# Search over strain along [11-20] under uniaxial stress for a chosen mean nearest-neighbour distance of TaWSe3S (P3m1)

Which strain along [11-20] under uniaxial stress gives TaWSe3S (P3m1) a mean nearest-neighbour distance of 2.5098 Å, within 0.0007 Å? Each run is a PBE+D3(BJ) calculation in the unnamed code. Only the settings -3, -2, -1 and 0 % are open for runs.

Starting at 0 %, the result is 2.5203 Å. So far the result is too high. Because stretching a crystal usually moves its atoms apart, the search moves to -1 %. The result there is 2.5152 Å. From a linear estimate, the target lies at about -2.1 %. Running the nearest setting, -2 %: 2.5102 Å. This meets the target within the tolerance, and no further runs are needed.